# Searching among films that contain lanthanum for a given minimum direct gap

The search concerns 15 films that contain lanthanum. The aim is to find one with a minimum direct gap of 0.510 eV ± 0.100 eV, calculating the candidates one at a time with PBEsol in VASP 6.6.1.

Earlier calculations provide the following mean nearest-neighbour distance for the candidates.

```
candidate        crystal structure                    film  mean nearest-neighbour distance (Å)
La2O3(10-11)                 P-3m1                  11.8 Å                                 2.27
LaYO3(010)                  P2_1/m                   7.5 Å                                 2.21
La3B3Se2O7(010)                  –  8 Å, Se at the surface                                 1.65
LaVO4(110)                I4_1/amd                   7.9 Å                                 1.83
KLaC2O6(010)                    Cm                  10.4 Å                                 1.54
LaZnSbO(100)                     –  8 Å, Sb at the surface                                 2.44
LaScO3(001)                   Pnma                  11.3 Å                                 2.12
La2LuYO6(11-20)               P3m1                   5.6 Å                                 2.18
LaCuSeO(100)                P4/nmm                   4.0 Å                                 2.33
NaLaO2(001)               I4_1/amd                  11.4 Å                                 2.37
LaSO(110)                     Cmce                   5.4 Å                                 2.15
LaCuSO(100)                 P4/nmm                   5.9 Å                                 2.25
LaAlTe3(100)                 I-4m2                   8.8 Å                                 2.74
La2SO6(001)                   C2/c                  15.9 Å                                 1.86
LaBiSe2O(100)               P4/nmm                   4.1 Å                                 2.49
```

Previous results for films that contain lanthanum relate the two properties. Those with a larger mean nearest-neighbour distance mostly have a smaller minimum direct gap, and this directs the choice.

For the first candidate, LaSO(110), the calculated minimum direct gap is 2.136 eV. Since the value is too high, the search moves to a larger mean nearest-neighbour distance. LaBiSe2O(100), with 2.49 Å, gives 1.047 eV. The last two results, taken on a straight line, point to a mean nearest-neighbour distance near 2.66 Å. The next candidate is therefore LaAlTe3(100), at 2.74 Å, which gives 0.464 eV. This is the crystal sought. The search ends after three runs.